Calculations with r2SCAN+D3(BJ)-ATM+SOC in the unnamed plane-wave code are used to search 13 crystals that contain sulfur. The target is a mean nearest-neighbour distance of 2.3831 Å, with a tolerance of 0.0200 Å. One candidate is calculated at a time. The table gives the mean atomic mass of each candidate. These values are known in advance.

<table>
<tr><th>candidate</th><th>mean atomic mass (u)</th></tr>
<tr><td>PtSn3S8 (P-3m1)</td><td>67.3</td></tr>
<tr><td>ZnS (zinc blende)</td><td>48.7</td></tr>
<tr><td>PtS2 (CdI2 type)</td><td>86.4</td></tr>
<tr><td>SnS2 (CdI2 type)</td><td>60.9</td></tr>
<tr><td>MoS2 (P6_3/mmc)</td><td>53.4</td></tr>
<tr><td>MoSeS (P-3m1)</td><td>69.0</td></tr>
<tr><td>InS (R-3m)</td><td>73.4</td></tr>
<tr><td>MoSn3S8 (P-6m2)</td><td>59.0</td></tr>
<tr><td>H4CSN2 (Pmc2_1)</td><td>9.5</td></tr>
<tr><td>MoSO (P4/nmm)</td><td>48.0</td></tr>
<tr><td>ReTeS (P6_3mc)</td><td>115.3</td></tr>
<tr><td>BiSbSe2S (P2/m)</td><td>104.1</td></tr>
<tr><td>Bi2Se2S (R-3m)</td><td>121.6</td></tr>
</table>

Earlier results for crystals that contain sulfur show a pattern. Those with a higher mean atomic mass mostly have a larger mean nearest-neighbour distance. This guides the choice of candidates. The starting candidate is H4CSN2. The value obtained is 1.1415 Å. This is too low. The next candidate should have a higher mean atomic mass. We take BiSbSe2S, with a mean atomic mass of 104.1 u. It gives 2.8159 Å. Drawing a straight line through the last two points, we expect the target at a mean atomic mass of roughly 79.6 u. We take InS (73.4 u), the nearest remaining. The result is 2.5230 Å. On a linear estimate, the target corresponds to a mean atomic mass of about 58.7 u. The nearest remaining candidate is MoSn3S8, with a mean atomic mass of 59.0 u. It yields 2.5523 Å. This result for MoSn3S8 runs against the rule of thumb. Other factors besides the mean atomic mass play a part. The search proceeds. Since the value is above the target, MoSO is chosen next for its lower mean atomic mass of 48.0 u. It yields 2.2461 Å. A straight line through the two latest results suggests a mean atomic mass of about 52.9 u. Since MoS2 lies nearest, at 53.4 u, it is calculated next. The value is 2.4022 Å. This is the crystal we were looking for.